My aim in this section is to find the strain along [11-20] under uniaxial stress at which Ga2Cd3O6 (R3m) attains a volume per atom of 13.234 Å³, to within 0.004 Å³. The calculations were done with PBEsol, using VASP 6.6.1. The available data are limited to the settings -3, -1.5, 0, +1.5 and +3 %.

The first run, at +3 %, gives 13.278 Å³. The value so far is too high. Since stretching a crystal usually gives it more volume, I move to +1.5 %, which gives 13.254 Å³. From the last two runs, a linear estimate puts the target at roughly +0.3 %. At 0 %, the nearest available setting, the result is 13.231 Å³. With this result inside the tolerance, no further runs are needed. The search took three runs.